At what pressure does W (bcc) reach a Fermi velocity of 8.475 ×10⁵ m/s, within 0.020 ×10⁵ m/s? I addressed this with a series of PW91 calculations in FLEUR MaX-R8.1. The structures used here had been relaxed with PBEsol in advance. Calculations can be carried out only at the following settings: 0, 4, 8, 12 and 16 GPa.

I started the search at 0 GPa, which gave 8.299 ×10⁵ m/s.

My first run, at an end of the range of settings, fell short of the target. With every remaining setting on one side of it, I continued with 8 GPa and obtained 8.486 ×10⁵ m/s. This is close enough to 8.475 ×10⁵ m/s to fall within the tolerance, so no further runs were needed.